**Searching crystals of space group Pc for a given lattice parameter a**

Here is the search for a lattice parameter a of 5.33 Å, within 0.05 Å, among 8 crystals of space group Pc. Each candidate was calculated in turn with PET-MAD-S 1.6+D3(BJ) in UPET 0.3.1.

For guidance I had the mean atomic mass of all candidates already, as in this table.

| candidate | mean atomic mass (u) |
|---|---|
| Ga2CuAgTe3Se | 97 |
| Zn2SiGeN4 | 36 |
| Mg2SiGeN4 | 26 |
| TaNbP2 | 84 |
| MgZnSi2N4 | 25 |
| ZrTiO4 | 34 |
| Mg2GeSnN4 | 37 |
| Sn2Se3S | 84 |

Among crystals of space group Pc, a higher mean atomic mass has mostly gone with a larger lattice parameter a in earlier results. That steered which candidate I picked next. Zn2SiGeN4 came first and gave 5.09 Å. Since the result was too low, I moved to a crystal with a higher mean atomic mass, Mg2GeSnN4 (37 u), and got 5.32 Å. That puts it within the tolerance, so I stopped the search with this crystal.